Picking out a crystal with the right maximum zone-centre phonon frequency without LO shift from crystals that contain sulfur

Our goal is a crystal with a maximum zone-centre phonon frequency without LO shift of 339.93 cm⁻¹, within 10.00 cm⁻¹, chosen from 11 crystals that contain sulfur. The calculations use PBE in GPAW, and we run them for one candidate at a time. We already know the mean atomic mass of every candidate. It is shown in the table below.

| candidate | structure | mean atomic mass (u) |
|---|---|---|
| CdPbSeS | P3m1 | 108 |
| Ca4CSI2 | C2/m | 57 |
| MgZn2CdS4 | P3m1 | 49 |
| La2Se2S | P-6m2 | 94 |
| RbZn2AsS | I-4m2 | 65 |
| Mg3Se2S | I-4m2 | 44 |
| Cd2Hg2TeS3 | P3m1 | 106 |
| SnPbSeS | R3m | 109 |
| NaS | P-62m | 28 |
| SrS | rock salt | 60 |
| Sn2SeS | R-3m | 87 |

Let us use what is already known about crystals that contain sulfur. For these crystals, earlier results show that a higher mean atomic mass mostly comes with a lower maximum zone-centre phonon frequency without LO shift, and this helps us decide which candidate to try.

1. First we take SrS, for which the maximum zone-centre phonon frequency without LO shift is 173.57 cm⁻¹.
2. Too low. So the next pick has a lower mean atomic mass. NaS, with 28 u, gives 467.78 cm⁻¹.
3. If we draw a straight line through the last two results, it reaches the target at a mean atomic mass of roughly 42 u. The closest remaining candidate is Mg3Se2S (44 u), which gives 343.75 cm⁻¹.

Because this result is within the tolerance, this crystal is the one we were looking for.